How we set the lattice parameter c of Al3Ga3Bi2Sb3As (Cm) by changing the pressure

We used VASP with PBE to work out which pressure gave Al3Ga3Bi2Sb3As (Cm) a lattice parameter c of 7.3879 Å, allowing 0.0100 Å either way. Only the settings 0, 1.5, 3, 4.5 and 6 GPa are admissible for the calculations.

Our first try was at 0 GPa, which came out at 7.6008 Å. At this point the value was too high. We knew that pressure usually shortens the lattice parameters, so we moved to 3 GPa, which gave 7.4493 Å.

The linear estimate from the last two runs put the target at about 4.2 GPa, so we went to 4.5 GPa, the nearest available setting. That gave 7.3890 Å. This was close enough to 7.3879 Å, so no further runs were needed.